**Searching films with (11-20) faces for a target surface energy**

This search asks which of 12 films with (11-20) faces has a surface energy of 0.668 J/m² to within 0.040 J/m². Candidates are calculated one by one with PET-OMat-S+D3(BJ), using UPET 0.3.1.

For each candidate the mean nearest-neighbour distance is already known from earlier calculations:

| candidate | crystal structure | film | mean nearest-neighbour distance (Å) |
|---|---|---|---|
| Ga2In3As5(11-20) | R3m | 4.2 Å | 2.5078 |
| AlIn3P4(11-20) | P3m1 | 10.2 Å | 2.4633 |
| ZnSe(11-20) | wurtzite | 8.1 Å | 2.4113 |
| CdTe(11-20) | wurtzite | 11.6 Å | 2.7997 |
| Ca2TeSe(11-20) | R3m | 7.1 Å | 2.8268 |
| GaInSbAs(11-20) | R3m | 10.8 Å | 2.5527 |
| GaInBiAs(11-20) | R3m | 8.9 Å | 2.5851 |
| Ga2In3Sb2As3(11-20) | R3m | 4.3 Å | 2.5720 |
| MgZnO2(11-20) | R3m | 9.7 Å | 1.9366 |
| AlGaInN3(11-20) | P3m1 | 9.1 Å | 1.9414 |
| Na2PdC2(11-20) | P-3m1 | 8.9 Å | 1.9040 |
| Ca2IN(11-20) | R-3m | 3.8 Å | 2.4834 |

In earlier results for films with (11-20) faces, a larger mean nearest-neighbour distance usually came with a lower surface energy. The search makes use of this.

Our first choice is AlIn3P4(11-20), with a result of 0.773 J/m². We need a lower value, so we choose GaInSbAs(11-20) with its larger mean nearest-neighbour distance of 2.5527 Å. It gives 0.657 J/m². This crystal meets the target of 0.668 J/m², so the search stops after two runs.